## A target substitution energy among point defects in crystals that contain tungsten

We look for a crystal among 14 point defects in crystals that contain tungsten whose substitution energy is 0.920 eV, to within 0.200 eV. Candidates are calculated one by one with PBE+D3(BJ) in GPAW 26.7.0.

The table below lists the change in volume per atom of each candidate, taken from earlier calculations.

| candidate | crystal structure | defect | change in volume (%) |
|---|---|---|---|
| W2TeS3 | P3m1 | As-doped, cell of 24 atoms | -0.08 |
| W2Mo2Se7S | Pm | P-doped, cell of 24 atoms | -1.51 |
| TaWS4 | P-6m2 | As-doped, cell of 24 atoms | 0.40 |
| Ta2W2Te3Se5 | P3m1 | As-doped, cell of 36 atoms | -0.25 |
| W2Mo2Se3S5 | Cm | In-doped, cell of 24 atoms | 3.47 |
| WMoSeS3 | P3m1 | Bi-doped, cell of 36 atoms | 1.15 |
| WMoS4 | R3m | In-doped, cell of 24 atoms | 2.98 |
| WMoTe4 | Pm | Sb-doped, cell of 24 atoms | -1.18 |
| W3SeS5 | Cm | Nb-doped, cell of 27 atoms | -0.16 |
| ReW2MoS8 | Pmm2 | Ta-doped, cell of 24 atoms | 0.88 |
| WMoSe3S | P3m1 | P-doped, −2% biaxial strain in the (0001) plane, cell of 24 atoms | -1.81 |
| HfW3S8 | P-6m2 | Sb-doped, cell of 36 atoms | 2.90 |
| NbWSe4 | P-3m1 | As-doped, cell of 36 atoms | -0.45 |
| TaWSe3S | P3m1 | P-doped, cell of 24 atoms | 0.00 |

Among point defects in crystals that contain tungsten, a larger change in volume per atom has mostly gone with a higher substitution energy in earlier results. We use this to pick the next candidate. For the first candidate, In-doped WMoS4, the substitution energy comes out as 5.495 eV. Since the result exceeds the target, the next choice is As-doped NbWSe4, whose change in volume per atom of -0.45 % is smaller. It yields 1.647 eV. The last two results, joined by a straight line, suggest a change in volume per atom of about -1.10 %. Among those left, Sb-doped WMoTe4 (-1.18 %) is closest. The result is 0.624 eV. The search ends here without a match. Judging by the results so far and the rule that guided the search, the crystal we are looking for should have a change in volume per atom between -1.18 % and -0.45 %, but none of the candidates not yet computed falls in that range. The closest result came from Sb-doped WMoTe4, at 0.624 eV.